### Locating the pressure at which Ni2CuSn (F-43m) reaches a target volume per atom

Using MACE with MACE-MPA-0, we locate the pressure at which Ni2CuSn (F-43m) reaches a volume per atom of 13.381 Å³ to within 0.020 Å³. The available settings are limited to 0, 1.5, 3, 4.5 and 6 GPa.

We start at 6 GPa and obtain 12.890 Å³.

We know that pressure lowers the volume per atom. As the present value is too low, the search continues with 3 GPa and obtains 13.118 Å³.

A linear estimate from the last two runs places the target near -0.5 GPa. We run the closest available setting, 0 GPa, and obtain 13.377 Å³.

This satisfies the tolerance, and the search concludes.